## SiGeO4 (Cmmm): strain along [100] under uniaxial stress needed for a given band gap

SiGeO4 (Cmmm), band gap. Want 5.38 eV, within 0.02 eV. Will scan strain along [100] under uniaxial stress. G0W0@PBE calculations in VASP. Structures were relaxed beforehand with a different method, PBEsol. We can compute at -2, -1, 0, +1 and +2 % and at no other settings.

First run at 0 %: 5.54 eV. Too high. One run does not show which way to go. Second run at +2 %: 5.39 eV. This meets the target of 5.38 eV. Done after two runs.